We search 9 crystals of space group P2_1/c for one with a maximum zone-centre phonon frequency without LO shift of 176.55 cm⁻¹ to within 20.00 cm⁻¹, running PBEsol calculations in VASP 6.6.1 one candidate at a time.

Here is the mean nearest-neighbour distance of each candidate, as found in earlier calculations.

| candidate | mean nearest-neighbour distance (Å) |
|---|---|
| AuP2 | 2.27 |
| ZrSe2 | 2.65 |
| LiScTe4 | 2.82 |
| NbAlO4 | 1.92 |
| TiSiO4 | 1.80 |
| RbTlBr4 | 2.83 |
| PdPtSe2S2 | 2.28 |
| Ca2ZrSnS6 | 2.59 |
| La2CdSnO6 | 2.15 |

We let earlier results for crystals of space group P2_1/c guide the choice. In those, the ones with a larger mean nearest-neighbour distance mostly have a lower maximum zone-centre phonon frequency without LO shift.

The first candidate is ZrSe2, with a maximum zone-centre phonon frequency without LO shift of 246.97 cm⁻¹. Too high. We move to LiScTe4, whose mean nearest-neighbour distance is larger at 2.82 Å, and get 289.37 cm⁻¹. The result for LiScTe4 moved away from the target, against the rule of thumb, so the mean nearest-neighbour distance is not all that counts. The search goes on. We need to come down, so we try a larger mean nearest-neighbour distance: RbTlBr4 at 2.83 Å, which gives 176.24 cm⁻¹. That lies close enough to 176.55 cm⁻¹, so this is the crystal the search was meant to find.